Finding a crystal with a given minimum direct gap among crystals that contain magnesium

Using FLEUR with WC, the minimum direct gap was computed candidate by candidate to find which of 12 crystals that contain magnesium comes to 0.97 eV within 0.09 eV. Prior to computing the properties, each structure was relaxed with PBEsol.

Each candidate's mean atomic mass, known before the search, is shown below.

| candidate | mean atomic mass (u) |
|---|---|
| Y2MgGeO6 (P4/mmm) | 37.07 |
| MgCdHgTe3 (P3m1) | 120.02 |
| MgTe2 (Pa-3) | 93.17 |
| CaMgSO (R3m) | 28.11 |
| SrMgFeH6 (F-43m) | 19.31 |
| MgAlGaO4 (Imma) | 26.43 |
| Mg3ZnO4 (R-3m) | 25.29 |
| Mg2ZnO3 (I4/mmm) | 27.00 |
| MgMoN2 (P6_3/mmc) | 37.07 |
| Mg2ZnO3 (P-3m1) | 27.00 |
| CaMg2As2 (P-3m1) | 47.71 |
| MgZnSe2 (P3m1) | 61.91 |

Earlier results for crystals that contain magnesium show that those with a higher mean atomic mass mostly have a smaller minimum direct gap. This trend guided the choice of candidates.

Calculation starts with Mg2ZnO3 (I4/mmm), which gives 3.34 eV. As the value is above the target, MgTe2 is chosen next for its higher mean atomic mass of 93.17 u, and it gives 1.00 eV. This matches 0.97 eV within the tolerance, and the search ends with this crystal.